The question is which of 10 crystals that contain niobium has a formation energy of -0.18 eV/atom, to within 0.02 eV/atom. The formation energy is calculated for one candidate at a time with PBE+D3(BJ) in GPAW. The table below gives the volume per atom of every candidate, taken from earlier calculations.

```
candidate,volume per atom (Å³)
NbSnTe4 (P3m1),28.02
NbVTeS3 (P3m1),19.27
NbMo3Se8 (Pmm2),19.90
Nb2WSnSe4S4 (Pmm2),20.50
NbInS4 (P-6m2),20.05
NbMo3SeS7 (P3m1),17.85
NbWSeS3 (Pmm2),18.62
NbPtSe3S (P3m1),20.40
TaNbPdS6 (Cm),18.56
NbSbCl8 (Cmmm),26.63
```

As a guide: in earlier results for crystals that contain niobium, a larger volume per atom usually came with a higher formation energy.

We begin with NbSbCl8. Its formation energy is calculated as -1.05 eV/atom. The value falls short, so we pick NbSnTe4, with a larger volume per atom of 28.02 Å³. Result: -0.19 eV/atom. This crystal meets the target of -0.18 eV/atom, so no further candidates need checking.